Calculations with PBEsol in VASP 6.6.1 were used to find at which biaxial strain in the (100) plane the volume per atom of Ga5In2Sb5As2 (Cm) came to 27.99 Å³, within 0.04 Å³. The available settings were limited to -1, -0.5, 0, +0.5 and +1 %, and no runs were made at other values.

The run at 0 % came first and gave 28.36 Å³. -0.5 % was tried next and gave 28.17 Å³. It had been chosen because the value was too high and because stretching a crystal usually gives it more volume. The straight line through the two most recent results crossed the target near -0.97 %. At -1 %, the nearest available setting, the result was 27.99 Å³. The target of 27.99 Å³ was thereby met within the tolerance, and the search ended after three runs.

All runs were recorded in the table below, in the order in which they were carried out.

| strain (%) | volume per atom (Å³) |
|---|---|
| 0 | 28.36 |
| -0.5 | 28.17 |
| -1 | 27.99 |